### Strain along [0001] under uniaxial stress needed for a given volume per atom in Al2GaInO6 (R3)

Target for Al2GaInO6 (R3): volume per atom of 10.198 Å³, tolerance 0.009 Å³. The setting varied is strain along [0001] under uniaxial stress. Calculations use SevenNet-l3i5 in SevenNet. We can compute at -1.6, -0.8, 0, +0.8 and +1.6 %, and at no setting in between.

The first calculation, at 0 %, returns 10.101 Å³. Current result: too low. Because stretching a crystal usually gives it more volume, +0.8 % is the setting to try next. The run gives 10.148 Å³.

A straight line through the last two runs reaches the target near +1.65 %. Nearest available setting +1.6 % gives 10.196 Å³. The target is met within tolerance after three runs. No further runs.

The table gives all runs described here, in chronological order.

```
strain (%)  volume per atom (Å³)
0                         10.101
0.8                       10.148
1.6                       10.196
```